The pressure that gives CaSn2PbO6 (Pmm2) a chosen lattice parameter c

This entry records a search for the pressure at which CaSn2PbO6 (Pmm2) attains a lattice parameter c of 4.0844 Å to within 0.0050 Å, using r2SCAN in VASP. For this question the available runs cover 0, 3, 6 and 12 GPa only.

The search begins at 0 GPa, where the result is 4.1149 Å. The value so far is too high, and since pressure usually shortens the lattice parameters, the next setting to try is 3 GPa, which gives 4.0830 Å. The value is close enough to the target of 4.0844 Å, which ends the search after two runs.